At which pressure does the minimum direct gap of MgO (rock salt) reach 5.10 eV, within 0.03 eV? We answer this with PBE+D3(BJ) calculations in CP2K 2026.2. Our choice is restricted to 0, 3, 6 and 12 GPa, because these are the only settings at which a run can be done.

At 0 GPa, the starting point, the result is 4.42 eV. The first run used a setting at one end of the range, and its value came out too low. That leaves only settings on one side, so the next run uses 3 GPa, which gives 4.60 eV. Drawing a straight line through the last two points, we expect the target at about 11.3 GPa. At 12 GPa, the nearest setting we can use, the result is 5.10 eV. With this, we are within the tolerance of the target, and no further runs are needed.